# Which of the crystals that contain gallium has the wanted elastic constant C33

Which of 11 crystals that contain gallium comes to an elastic constant C33 of 65.0 GPa, give or take 8.0 GPa? To find out, PET-MAD-S 1.6 calculations in UPET are run for one candidate at a time. Values of the formation energy from earlier calculations are available for all candidates and are shown below.

```
candidate	structure	formation energy (eV/atom)
GaIn4Bi5	R3m	-0.0720
Ga4InSb4As	R3m	-0.2372
Al2Ga2InSb5	R3m	-0.2340
Al3Ga3As2N4	P3m1	-0.6249
GaInF6	R-3	-2.8790
Ga2In2N3F3	R3	-1.2152
AlGa5P2N4	P3m1	-0.4950
AlGa3In4N8	P-4	-0.4723
YGa2N3	P-3m1	-0.6948
GaInTe2	P4/mmm	-0.3061
Ga2Pt6Ge	P-6	-0.4632
```

The choice is guided by earlier results for crystals that contain gallium, in which the elastic constant C33 mostly falls as the formation energy rises.

Starting with YGa2N3, the calculation gives 433.1 GPa. To bring the result down, a crystal with a higher formation energy is needed, and GaIn4Bi5, with a formation energy of -0.0720 eV/atom, gives 67.2 GPa. The value is close enough to the target of 65.0 GPa, so the search ends with this crystal.